Which pressure gives MgSiO3 (Cmcm) an onset of strong absorption of 8.53 eV? A deviation of up to 0.01 eV is accepted. The onset of strong absorption is calculated with HSE06 in VASP. The available settings are 0, 1.5, 3 and 4.5 GPa. No others can be computed.

We start at 0 GPa and get 8.43 eV. The result is too low, and the first run sat at the edge of the range. So only one direction is left. Running 3 GPa gives 8.62 eV.

By a linear estimate, the target lies at about 1.6 GPa. The closest available setting is 1.5 GPa, and it gives 8.53 eV. The target is 8.53 eV, and this result lies within the tolerance. We stop here.